### Search over strain along [100] under uniaxial stress for a wanted mean nearest-neighbour distance of Ti4NbN5 (C2/m)

The question was which strain along [100] under uniaxial stress gave Ti4NbN5 (C2/m) a mean nearest-neighbour distance of 2.119 Å, within 0.001 Å. It was answered with calculations using PBE in VASP. Runs were possible only at the following settings: -2, -1, 0, +1 and +2 %.

The first run, at 0 %, gave 2.113 Å. The run left the value too low. As stretching a crystal usually moves its atoms apart, the setting was moved to +1 %, and the result was 2.116 Å. Following a straight line through the last two points, the target was expected at about +2.0 %. The next run, at +2 %, gave 2.119 Å. This value was accepted as within the tolerance, which ended the search.